We wish to know the share of S replaced by Se at which the density of MgS (rock salt) comes to 2.72 g/cm³, give or take 0.08 g/cm³. Calculations with LDA, carried out in SIESTA, will settle the question. The calculations can be carried out only at the following settings: 0, 62.5, 75 and 100 %.

We begin at 62.5 % and obtain 3.75 g/cm³. Since the result is too high and its trend is not yet known, a second calculation is carried out at 75 %, giving 3.93 g/cm³. The direction was wrong, so 0 %, on the opposite side, comes next, giving 2.73 g/cm³. With 2.73 g/cm³ at 0 %, the target of 2.72 g/cm³ is met. In total three runs were needed.